Target minimum direct gap for PbSbAsO6 (P-31c): scan of biaxial strain in the (0001) plane

Sought: the biaxial strain in the (0001) plane at which PbSbAsO6 (P-31c) has a minimum direct gap of 2.0 eV, within 0.1 eV. Calculations with PBEsol in VASP 6.6.1. Calculations can be run at -2.4, -1.2, 0, +1.2 and +2.4 % and at no other settings.

First run at 0 % gives 2.4 eV.

The result is too high, but a single run does not give the direction. At +2.4 %: 2.0 eV. The search is complete after two runs, as this result lies within tolerance.